### Search among crystals that contain silicon for a target minimum direct gap

Which of 13 crystals that contain silicon has a minimum direct gap of 0.8 eV, within 0.2 eV? The minimum direct gap is calculated with r2SCAN in VASP 6.6.1, one candidate at a time. Before these calculations, all structures were relaxed with PBE. The table lists the mean atomic mass of each candidate, which is already known.

```
candidate         mean atomic mass (u)
Si3SnC4 (R3m)                       31
Mg4SiSnO8 (C2/m)                    27
Si3N4 (P6_3/m)                      20
Si2Ge (C2/c)                        43
Al2SiO5 (P-1)                       20
WSi2 (P6_422)                       80
SiGeO4 (Ima2)                       27
Si2Ge (P-3m1)                       43
HfSiO4 (Pmma)                       45
Hf3Si3N8 (P-6)                      52
Si2GeSnO8 (P2/m)                    31
HfSi2SnO8 (P3)                      40
ScTaPd2Si2 (R3m)                    82
```

For crystals that contain silicon, earlier results indicate that the minimum direct gap is mostly smaller where the mean atomic mass is higher, which informs the choice of candidate.

First, HfSi2SnO8 is calculated, giving 3.9 eV.

WSi2 follows, as its mean atomic mass of 80 u is higher and the last result was too high. The result is 0.8 eV.

Here the result falls within the tolerance, identifying this crystal as the one looked for.